Aim: find the pressure at which TaNbO5 (C2/m) has a lattice parameter b of 7.6935 Å (tolerance 0.0030 Å). Method: PBEsol, run in SIESTA. We are restricted to 0, 2, 4 and 6 GPa. Any other setting cannot be run.

Starting at 0 GPa gives 7.7146 Å.

2 GPa next, because the value is too high and pressure usually shortens the lattice parameters. Result: 7.6951 Å. This is close enough to 7.6935 Å, so the search ends here, after two runs.